# Target mean nearest-neighbour distance of ZrTi2VSi4 (Pmmm): determination of the pressure

The pressure is sought at which ZrTi2VSi4 (Pmmm) has a mean nearest-neighbour distance of 2.5518 Å within 0.0020 Å. Each run is an r2SCAN+D3(BJ)-ATM calculation in the unnamed code. Calculations are available only at 0, 3, 6 and 12 GPa.

The first run, at 0 GPa, gives 2.5732 Å.

The value so far is too high. Since pressure usually brings the atoms closer together, the next setting is 3 GPa, which gives 2.5621 Å.

A linear estimate from the last two runs puts the target near 5.8 GPa. The closest setting available is 6 GPa, which gives 2.5524 Å.

The target 2.5518 Å is met within the tolerance, which ends the search after three runs.